## Exercise: a search through crystals of space group P-4m2 for a chosen band gap

Which of 10 crystals of space group P-4m2 has a band gap of 1.98 eV, within 0.10 eV? We calculate the band gap with PBE in Elk 10.4.9, one candidate at a time. The crystal structures had been relaxed with LDA before these calculations. The table below lists the mean atomic mass of each candidate, which is already known.

| candidate | mean atomic mass (u) |
|---|---|
| ZrTiSe4 | 75.8 |
| ZrTiO4 | 33.8 |
| Hg2SeS | 128.1 |
| CdGeBi2 | 150.8 |
| HgCdSe2 | 117.7 |
| LaTaO4 | 64.0 |
| TaAlO4 | 45.3 |
| TaNb3Co8 | 77.6 |
| Al2AsP | 40.0 |
| MgHgSe2 | 95.7 |

Earlier results for crystals of space group P-4m2 show that those with a higher mean atomic mass mostly have a smaller band gap. We use this to guide the choice. First we calculate HgCdSe2 and obtain 0.00 eV. The value is too low, so we choose TaAlO4, which has a lower mean atomic mass of 45.3 u. The calculation gives 3.18 eV. A linear estimate gives a mean atomic mass of about 72.6 u for the target. The nearest remaining candidate is ZrTiSe4 (75.8 u), which gives 0.00 eV. From a linear estimate based on the last two runs, the target should lie at a mean atomic mass near 56.8 u. The closest candidate left is LaTaO4, with 64.0 u. Its result is 2.03 eV. The result is within the tolerance, and this crystal is the one the search was after.